This search looks for the biaxial strain in the (001) plane that gives LaCeCo2Si2 (P4mm) a density of 6.41 g/cm³, within 0.01 g/cm³. Each run is a calculation with PET-OMat-S in UPET. The calculations could be run only at -1, -0.5, 0, +0.5 and +1 %.

A first run at 0 % returns 6.47 g/cm³.

So far the value is too high. Physics tells us that stretching a crystal usually lowers its density. That points the search toward +0.5 %. The run there gives 6.44 g/cm³.

A linear estimate from the last two runs puts the target near +1.00 %. We run at +1 %, the nearest setting. The result is 6.41 g/cm³.

That is within the tolerance, so the search ends here.